The pressure giving a minimum direct gap of 4.341 eV ± 0.006 eV for SrO (CsCl type) is sought. Runs are made with HSE06 in VASP 6.6.1. No settings other than 0, 5, 10, 15 and 20 GPa can be run.

The search begins at 0 GPa, which gives 4.363 eV. The first run was made at an end of the available range and gave a value that was too high, so only settings on one side remain. 10 GPa was run next and gave 4.312 eV. The last two runs, joined by a straight line, put the target near 4.3 GPa. At 5 GPa, the nearest available setting, 4.341 eV is obtained. This is within the tolerance, and the search ends.

The runs are summarised in the following table, in order of execution.

```
pressure (GPa),minimum direct gap (eV)
0,4.363
10,4.312
5,4.341
```